## Screening films with (110) faces for a specified density of states near the Fermi level

We look among 10 films with (110) faces for one whose density of states near the Fermi level equals 2.0 states/eV per atom to within 0.1 states/eV per atom. Each candidate in turn receives an r2SCAN calculation in the unnamed plane-wave code. Earlier calculations give the mean nearest-neighbour distance of each candidate, as the following table lists.

```json
[
  {"candidate": "TiAlRu2(110)", "crystal structure": "P4/mmm", "film": "10.7 Å", "mean nearest-neighbour distance (Å)": 2.583},
  {"candidate": "Ti2TaBi(110)", "crystal structure": "P4/mmm", "film": "7.4 Å", "mean nearest-neighbour distance (Å)": 2.794},
  {"candidate": "Sc3AuRu2(110)", "crystal structure": "P4/mmm", "film": "9.2 Å", "mean nearest-neighbour distance (Å)": 2.710},
  {"candidate": "HfTiSi4(110)", "crystal structure": "F222", "film": "4.3 Å", "mean nearest-neighbour distance (Å)": 2.459},
  {"candidate": "TaAl5Rh4(110)", "crystal structure": "P4/mmm", "film": "6.2 Å", "mean nearest-neighbour distance (Å)": 2.551},
  {"candidate": "TiAl(110)", "crystal structure": "P4/mmm", "film": "4.0 Å", "mean nearest-neighbour distance (Å)": 2.726},
  {"candidate": "FeSi(110)", "crystal structure": "CsCl type", "film": "9.7 Å", "mean nearest-neighbour distance (Å)": 2.330},
  {"candidate": "RuOsB4(110)", "crystal structure": "Pmm2", "film": "9.7 Å", "mean nearest-neighbour distance (Å)": 1.903},
  {"candidate": "ScAl2GaP4(110)", "crystal structure": "P4/mmm", "film": "10.3 Å", "mean nearest-neighbour distance (Å)": 2.477},
  {"candidate": "AlNi(110)", "crystal structure": "CsCl type", "film": "12.1 Å", "mean nearest-neighbour distance (Å)": 2.447}
]
```

Earlier calculations on films with (110) faces reveal a trend: the crystals with a larger mean nearest-neighbour distance mostly show a higher density of states near the Fermi level as well. The search follows this trend.

We begin with AlNi(110), which gives 0.5 states/eV per atom. Too low a value calls for a larger mean nearest-neighbour distance. With 2.726 Å, TiAl(110) fits, and its calculation yields 2.0 states/eV per atom. The result meets the target of 2.0 states/eV per atom, so this crystal is the one sought.